Selecting from crystals that contain germanium by effective hole mass

Among 13 crystals that contain germanium, a crystal with an effective hole mass of 0.6 mₑ, within 0.1 mₑ, is sought. The candidates are calculated individually with PBE in SIESTA. The geometries were not optimised in these runs but taken from relaxations performed with PBEsol.

The band gap of each candidate is known from earlier calculations and is listed below.

```
candidate    structure  band gap (eV)
Si5Ge6Pb            C2           0.44
TiSiGeN4            Pm           1.87
SrSiGePbO6        Pmmm           0.30
Hf2SiGeO8           Pm           2.48
ZnCdGeSnO6          R3           1.52
ZrHfGeO6          P3m1           2.14
SiGe2SnO8           Pm           1.55
ZrHf3Pt4Ge4      P-43m           1.19
Si2Ge3Sn         I-4m2           0.31
SiGeO4          C222_1           4.15
ZrGeO4            Cmmm           1.25
SiGe5N8           R-3m           2.18
Si10Ge5Pb           P1           0.33
```

The selection is guided by a trend seen in earlier results for crystals that contain germanium: those with a larger band gap tend to have a larger effective hole mass. ZnCdGeSnO6 is calculated first. Its effective hole mass is 2.5 mₑ. The value lies above the target. Moving to a smaller band gap, the next choice is SrSiGePbO6 (band gap: 0.30 eV), with the result 0.6 mₑ. Since the value is sufficiently close to the target of 0.6 mₑ, this is the crystal that was being looked for. The search required two runs.